**Selecting among crystals that contain fluorine by minimum direct gap**

Which of 9 crystals that contain fluorine has a minimum direct gap of 7.588 eV, within 0.200 eV? The minimum direct gap is determined for one candidate at a time with GPAW using PBE0@PBE. Structural relaxation preceded the calculations and was performed with r2SCAN.

Each candidate's mean atomic mass, known from the outset, is collected in the table that follows.

| candidate | mean atomic mass (u) |
|---|---|
| CsCaF3 (cubic perovskite) | 46.00 |
| TaO2F (P4/mmm) | 57.99 |
| KZnF3 (cubic perovskite) | 32.29 |
| YSF (R-3m) | 46.65 |
| BaMgI2F2 (Cm) | 75.57 |
| LiAsF6 (R-3) | 24.48 |
| YOF (R-3m) | 41.30 |
| YSeF (R-3m) | 62.29 |
| KNa2InF6 (Fm-3m) | 31.39 |

The choice of candidates was guided by earlier results for crystals that contain fluorine, in which a higher mean atomic mass is mostly accompanied by a smaller minimum direct gap. TaO2F is taken as the first candidate and yields 5.068 eV. As the result falls short of the target, the search turns to a crystal with a lower mean atomic mass, namely YOF (41.30 u), and obtains 7.591 eV. This crystal is therefore the one that was sought, and the search ended there.